To find the biaxial strain in the (001) plane at which Ta2O5 (Cmmm) has a mean nearest-neighbour distance of 1.937 Å (within 0.002 Å), calculations were run with LDA using VASP. The data set contains runs for -1.6, -0.8, 0, +0.8 and +1.6 %, and for no other settings.

The search starts at 0 %, where the result is 1.927 Å. We know that stretching a crystal usually moves its atoms apart. With the value so far too low, the next run is placed at +1.6 %. It gives 1.947 Å. From a straight line through the last two points, the target lies at about +0.80 %. The run at +0.8 %, which is closest to that, gives 1.937 Å. Since this falls within the tolerance, the search is complete.